Screening films with (110) faces by ionisation energy

The aim is a crystal with an ionisation energy of 6.64 eV, within 0.09 eV, chosen from 9 films with (110) faces. Candidates are calculated one by one with PBEsol in the unnamed plane-wave code.

From earlier calculations I already know the mean nearest-neighbour distance of each candidate:

```
candidate         crystal structure    film  mean nearest-neighbour distance (Å)
NiWO4(110)                     P2/c   3.5 Å                               1.8779
Ba2Sn3O8(110)                  C2/m   5.7 Å                               2.1118
PbSe(110)                 rock salt  13.1 Å                               2.8845
GaP(110)                zinc blende   3.8 Å                               2.2825
ThSiO4(110)                I4_1/amd  12.6 Å                               1.7584
LiCl(110)                 rock salt  14.3 Å                               2.4375
Cs2Pt3Se2S2(110)               Fmm2   5.6 Å                               2.5313
Pb2SeS(110)                    P4mm   9.2 Å                               2.8250
SnPbO3(110)                    Cmcm   6.2 Å                               2.0737
```

I rely on a pattern seen earlier for films with (110) faces: those with a larger mean nearest-neighbour distance mostly show a lower ionisation energy. The first candidate is SnPbO3(110). It gives 5.50 eV. Since the value lies below the target, I choose a crystal with a smaller mean nearest-neighbour distance. This is ThSiO4(110) (1.7584 Å), which gives 7.08 eV. Drawing a straight line through the two latest points, I expect the target at a mean nearest-neighbour distance of about 1.8462 Å. I take NiWO4(110), at 1.8779 Å, the nearest one left, and obtain 6.57 eV. That is within the tolerance, so this is the crystal I was looking for.